### Finding the share of Ga replaced by Al that sets the lattice parameter c of GaBP2 (R3m)

This search looks for the share of Ga replaced by Al at which the lattice parameter c of GaBP2 (R3m) comes to 17.810 Å, within 0.009 Å. Each run uses PBE in VASP 6.6.1. Only the values 0, 33.3, 66.7 and 100 % can be sampled in the calculations.

We start at 66.7 %. The result is 17.870 Å. The result is above the target. A single run cannot show the direction, so the next run is at 33.3 %. It gives 17.807 Å. This meets the target of 17.810 Å within the tolerance. The search ends. Interpolation between the runs gives about 34.9 % for a value of exactly 17.810 Å.